Which of these 11 crystals of space group R3m that contain arsenic reaches a minimum direct gap of 0.8 eV, to within 0.1 eV? Candidates were calculated one by one, PBEsol in VASP 6.6.1. The input structures are PBE-relaxed. The mean atomic mass of each candidate is already known:

| candidate | mean atomic mass (u) |
|---|---|
| Al4GaAs4P | 51 |
| Ga5AsP4 | 55 |
| CuAsSe2 | 74 |
| Al2SbAs | 63 |
| Al5As2P3 | 38 |
| Al5AsP4 | 33 |
| ScAlAs2 | 55 |
| Al3Ga2As5 | 60 |
| GaAlAs2 | 62 |
| AlInAsP | 62 |
| Zr2Fe2AsI | 83 |

For crystals of space group R3m that contain arsenic, previous results show a trend: higher mean atomic mass, mostly smaller minimum direct gap. The choice of candidates follows it. The calculated minimum direct gap of Zr2Fe2AsI, the first candidate, is 0.5 eV. That is below target. Next is Al2SbAs, with a lower mean atomic mass of 63 u. Result: 0.3 eV. The result for Al2SbAs moved away from the target, against the rule of thumb, so mean atomic mass is not the only factor. Since the value is too low, a lower mean atomic mass is needed. Al4GaAs4P, with 51 u, gives 1.2 eV. That is above target. Next is Al3Ga2As5, with a higher mean atomic mass of 60 u. Result: 0.8 eV. That is close enough to 0.8 eV to be within the tolerance, so this crystal is the one sought.